# Reaching a wanted volume per atom in ZnSiB2C (Pmn2_1) by adjusting the pressure

Our aim is to find the pressure at which ZnSiB2C (Pmn2_1) has a volume per atom of 12.0 Å³, within 0.1 Å³. To this end we carry out a series of LDA calculations in SIESTA. Here the choice is limited: a run can be performed at 0, 3, 4.5 and 6 GPa, and at no other setting.

We begin at 4.5 GPa, where the calculation yields 11.1 Å³. So far the result is too low. Physics tells us that pressure lowers the volume per atom, and following that hint we move to 3 GPa, where the value comes out at 11.4 Å³. A straight line through the last two runs reaches the target at about 0.0 GPa. The nearest available setting is 0 GPa, which gives 12.0 Å³. Since this is within the tolerance of the target, the search ends at this point.